The aim is to locate the share of In replaced by Ga for which the lattice parameter a of InAs (zinc blende) comes to 6.191 Å within 0.020 Å, using PET-OMat-S in UPET. The choice is restricted to 0, 25, 50, 75 and 100 %, since those are the only settings at which runs can be made.

Starting at 25 %, the calculation yields 6.083 Å. The result lies below the target, and a second run at 75 % is needed to see which way the value moves. It comes out at 5.868 Å. The direction was wrong, so the search turns around to 0 %, where the result is 6.192 Å. That is within the tolerance of the target, so the search stops here.